Calculations with PBEsol in VASP 6.6.1 are performed on one candidate at a time to find which of 12 films that contain zinc has an ionisation energy of 5.116 eV, within 0.050 eV. For each candidate, the band gap obtained in earlier calculations is given in the table below.

| candidate | crystal structure | film | band gap (eV) |
|---|---|---|---|
| ZnTe(10-10) | wurtzite | 14.8 Å | 1.564 |
| Mg2ZnS3(11-20) | P-3m1 | 9.1 Å | 0.983 |
| ZnSnTeSe(11-20) | R3m | 8.1 Å | 0.995 |
| Zn2CdSeS2(100) | Imm2 | 3.9 Å | 2.323 |
| Zn4CdTeSe4(010) | Imm2 | 8.2 Å | 1.108 |
| Zn2GeSnAs4(100) | I-4 | 8.6 Å | 0.231 |
| MgZn3CdS5(11-20) | R3m | 5.8 Å | 2.476 |
| Zn4CdSe5(100) | I-4m2 | 6.1 Å | 1.668 |
| SrZnO2(001) | Pnma | 16.9 Å | 1.944 |
| Mg3Zn2HgO6(100) | C2 | 4.9 Å | 1.444 |
| MgZn2O3(100) | Cmc2_1 | 4.9 Å | 2.238 |
| Zn2PI(11-20) | R3m | 8.1 Å | 1.934 |

Earlier results for films that contain zinc show that those with a larger band gap mostly have a higher ionisation energy. This trend was used to guide the choice of candidates. The search is begun with Zn2CdSeS2(100), giving 5.810 eV. To lower the result, a crystal with a smaller band gap is selected: ZnTe(10-10) (1.564 eV). Its calculation yields 5.143 eV. The target of 5.116 eV is reached within the tolerance, and the search was completed after two runs with this crystal.